Point defects in crystals that contain silicon: screening by gap between filled and empty levels

For 10 point defects in crystals that contain silicon, the question is which one has a gap between filled and empty levels of 0.8 eV within 0.1 eV. Runs use r2SCAN+rVV10 with the unnamed plane-wave code, one crystal at a time. Earlier calculations provide the distance to the site's neighbours for all candidates, as shown here.

```
candidate,crystal structure,defect,mean distance to neighbours (Å)
HfSiO4,I4_1/amd,"W-doped, cell of 48 atoms",1.8666
Si9Sn,R3m,"Sb-doped, cell of 40 atoms",2.5552
ZrSiO4,I4_1/amd,"Ge-doped, cell of 36 atoms",1.7245
SiO2,I-42d,"Bi-doped, cell of 48 atoms",2.0965
TiFe4Si3,P4/mmm,"P-doped, cell of 32 atoms",2.3399
ZnCu2SiTe4,I-42m,"Hg-doped, cell of 32 atoms",2.8011
Si,Cmcm,"Mo-doped, cell of 36 atoms",2.4441
ZnAg2SiO4,Pc,"Hg-doped, cell of 32 atoms",2.2311
TiSi2O6,C222,"Ta-doped, cell of 36 atoms",1.9008
Mg2Si,antifluorite,"Al-doped, cell of 48 atoms",2.6314
```

In earlier results for point defects in crystals that contain silicon, those whose distance to the site's neighbours is larger mostly have a smaller gap between filled and empty levels. The selection follows this rule, restricted to point defects in crystals that contain silicon. The search begins with W-doped HfSiO4, whose gap between filled and empty levels comes out at 1.3 eV. Too high: the search moves to a larger distance to the site's neighbours, choosing Ta-doped TiSi2O6 (1.9008 Å). The result is 1.5 eV. Contrary to the rule of thumb, Ta-doped TiSi2O6 moves the result away from the target, which shows that the distance to the site's neighbours is not the only factor. The search continues. The next candidate, Bi-doped SiO2, has a larger distance to the site's neighbours of 2.0965 Å and gives 0.8 eV. The value lies within the tolerance, so this crystal is the answer to the search.